**Screening crystals of two elements by maximum zone-centre phonon frequency without LO shift**

I look for a maximum zone-centre phonon frequency without LO shift of 301.3 cm⁻¹, within 20.0 cm⁻¹, among 15 crystals of two elements. The calculations are done with PBEsol in Quantum ESPRESSO 7.5, one crystal at a time. Here is the mean nearest-neighbour distance of each candidate, as found in earlier calculations.

<table>
<tr><th>candidate</th><th>mean nearest-neighbour distance (Å)</th></tr>
<tr><td>BaH2 (P6_3/mmc)</td><td>2.660</td></tr>
<tr><td>AuPt (P4/mmm)</td><td>2.781</td></tr>
<tr><td>SiC (rock salt)</td><td>2.018</td></tr>
<tr><td>TiPt (CsCl type)</td><td>2.718</td></tr>
<tr><td>MoN (rock salt)</td><td>2.145</td></tr>
<tr><td>ZrN (rock salt)</td><td>2.276</td></tr>
<tr><td>AuIr (CsCl type)</td><td>2.719</td></tr>
<tr><td>YS (rock salt)</td><td>2.729</td></tr>
<tr><td>CuPt (R-3m)</td><td>2.627</td></tr>
<tr><td>V3Rh (Pm-3n)</td><td>2.428</td></tr>
<tr><td>Ga2O3 (R-3c)</td><td>1.929</td></tr>
<tr><td>Ca3Ga (Fm-3m)</td><td>3.356</td></tr>
<tr><td>NiHg4 (Im-3m)</td><td>2.606</td></tr>
<tr><td>LaCd (CsCl type)</td><td>3.345</td></tr>
<tr><td>Tl2Te5 (I4/m)</td><td>2.925</td></tr>
</table>

Among crystals of two elements, a larger mean nearest-neighbour distance has mostly gone with a lower maximum zone-centre phonon frequency without LO shift in earlier results, so I let that steer the search.

My first choice is LaCd, with a result of 102.8 cm⁻¹. The value falls short, so I look for a smaller mean nearest-neighbour distance and pick Tl2Te5, at 2.925 Å. Its result is 151.6 cm⁻¹. Since the value lies below the target, I choose a crystal with a smaller mean nearest-neighbour distance. This is BaH2 (2.660 Å), which gives 955.6 cm⁻¹. From a linear estimate based on the last two results, the target should lie near a mean nearest-neighbour distance of 2.876 Å. The closest remaining candidate is AuPt (2.781 Å). It gives 178.7 cm⁻¹. A straight line through the last two results puts the target at a mean nearest-neighbour distance of about 2.762 Å. Of the crystals left, YS comes nearest, at 2.729 Å, and it gives 299.6 cm⁻¹. This is close enough to the target of 301.3 cm⁻¹, so I stop here with this crystal after five runs.